Here the target is a maximum zone-centre phonon frequency without LO shift of 872.2 cm⁻¹, within 20.0 cm⁻¹. There are 10 crystals that contain gallium to choose from. We work through them one at a time with PET-OMat-S in UPET.

The table below gives the known mean atomic mass of each candidate.

| candidate | mean atomic mass (u) |
|---|---|
| Al3Ga2Ni5 (P4/mmm) | 51 |
| LiGa2Ru (Heusler) | 62 |
| AlGaBiSb (P3m1) | 107 |
| Y3Sc3GaN7 (R3m) | 41 |
| AlGa3In2P6 (Cm) | 54 |
| Mn6GaGe (P4/mmm) | 59 |
| VGaGeC (R3m) | 51 |
| GaBAsN (R3m) | 42 |
| Ga2In4As3P3 (Cm) | 76 |
| Ga3InAsN3 (P3m1) | 55 |

For crystals that contain gallium, earlier results link mean atomic mass and maximum zone-centre phonon frequency without LO shift. Where the mean atomic mass is higher, the maximum zone-centre phonon frequency without LO shift is mostly lower. That steers the search.

We begin with LiGa2Ru. It gives 385.2 cm⁻¹. Too low. The next candidate should have a lower mean atomic mass. We take GaBAsN (42 u), which gives 884.9 cm⁻¹. This is the crystal we were looking for.